Aim: the biaxial strain in its plane that brings the mean nearest-neighbour distance of GeSe (single layer) to 2.5593 Å, within 0.0010 Å. Method: PBE+D3 in CP2K. The protocol allows runs at -1, -0.5, 0, +0.5 and +1 % and at no other settings.

I begin with a run at 0 % and obtain 2.5708 Å.
The result so far is too high. Since stretching a crystal usually moves its atoms apart, I move to -0.5 %, which gives 2.5653 Å.
I estimate the target at about -1.05 % with a straight line through the previous two runs. Running at -1 %, the nearest setting, I obtain 2.5598 Å.
With this the target is met, and I close the search after three runs.